## Finding the biaxial strain in the (0001) plane that gives NbN (NiAs type) a chosen in-plane stress

PBE calculations in CP2K are used to find the biaxial strain in the (0001) plane at which the in-plane stress of NbN (NiAs type) equals -8.0 GPa to within 1.0 GPa. Runs are available at -2, -1, +1 and +2 % and at no other settings.

At +1 %, the starting point, the calculation yields 6.8 GPa.

The value obtained so far is too high. Since more stretching needs more tensile stress, the next run uses -2 %, which gives -15.3 GPa.

A straight line through the last two runs reaches the target at about -1.0 %. The nearest available setting is -1 %, which gives -7.4 GPa.

With this result inside the tolerance, we stop after three runs.